**Candidates with a given effective hole mass from crystals that contain cadmium**

For 13 crystals that contain cadmium, the question is which one has an effective hole mass of 1.740 mₑ, give or take 0.060 mₑ. The effective hole mass of each candidate is calculated in turn with vdW-DF-C09 in SIESTA 5.4.2. Earlier calculations give the band gap for every candidate, as listed here.

```
candidate   structure  band gap (eV)
Cd4HgTe5           Cm            0.5
Cd2SeS           P3m1            0.7
MgZnCd2Se4         Cm            1.1
Cd4HgSe5           Cm            0.3
CaZn2CdO4        Amm2            0.9
CdS            P6_3mc            1.2
CdF2         fluorite            2.9
Cd3TeSe2        I-4m2            0.5
CdZnS2           P3m1            1.3
Cd5SeS4           R3m            0.8
MgZn2CdO4          Pm            0.9
HfCdMoO6         P312            2.0
MgZnCd2Te4         Cm            1.1
```

Within crystals that contain cadmium, earlier results point to a larger effective hole mass for those with a larger band gap, in most cases. This serves as a guide in the search.

Starting with Cd3TeSe2, the calculation gives 0.138 mₑ.

Too low. The search turns to HfCdMoO6, whose band gap of 2.0 eV is larger, and finds 1.141 mₑ.

A straight line through the last two results puts the target at a band gap of about 2.9 eV. Of the remaining candidates, CdF2 comes nearest (2.9 eV), and it gives 2.708 mₑ.

The search closes here with no crystal found, after three runs. Expected range for band gap, from the results and the search rule: 2.0 eV to 2.9 eV. No candidate that is still untried lies within it. Closest result: 1.141 mₑ, for HfCdMoO6.